The band gap of SiGe (zinc blende) is to be brought to 0.991 eV, within 0.010 eV, by choosing the strain along [110] under uniaxial stress. Each run is an HSE06 calculation in the unnamed plane-wave code. The runs are restricted to 0, +0.75, +1.5 and +2.25 %, and no other settings are available.

A first calculation at 0 % yields 1.095 eV. The first run, at the outermost setting, gave a value that is too high. With that, the search can only move in one direction. Next comes +1.5 %, with a result of 0.956 eV. The results at 0 % and +1.5 % bracket the target. At +0.75 %, between them, we obtain 1.028 eV. The target of 0.991 eV falls between the results for +0.75 % and +1.5 %, which are adjacent settings, yet neither result is within the tolerance. We therefore report the closest, +1.5 %, at 0.956 eV. Linear interpolation between the two places the target at roughly +1.14 %.